The question here is which of 11 crystals of three elements has a maximum atomic spin moment of 1.1 μB, within 0.2 μB, where the maximum atomic spin moment is calculated with PBE+U in VASP 6.6.1 one candidate at a time.

For each candidate, the volume per atom is known from earlier work, and the table below summarises it.

| candidate | volume per atom (Å³) |
|---|---|
| Na3Mn2O4 (Fddd) | 14.5 |
| V3Sn2O9 (Cc) | 14.8 |
| Rb6Mn2O5 (C2/m) | 24.4 |
| EuMgGa (Pnma) | 26.6 |
| MnAg2F5 (C2/c) | 14.9 |
| LaMn2F8 (I-42m) | 14.0 |
| AlCo3F12 (Im-3m) | 13.6 |
| NaV2O5 (Pmn2_1) | 13.4 |
| Ta2Co4O9 (P-3c1) | 11.2 |
| Gd2Pd2Ge (Fdd2) | 21.4 |
| EuAgSi2 (I4_1/amd) | 20.7 |

Among crystals of three elements, a larger volume per atom has mostly gone together with a larger maximum atomic spin moment in earlier results. We use this to choose the next candidate.

Starting with Na3Mn2O4, the maximum atomic spin moment is 4.2 μB.

That is too high, so a crystal with a smaller volume per atom is next: NaV2O5, whose volume per atom is 13.4 Å³. It gives 1.0 μB.

This crystal meets the tolerance, and the search closes after two runs.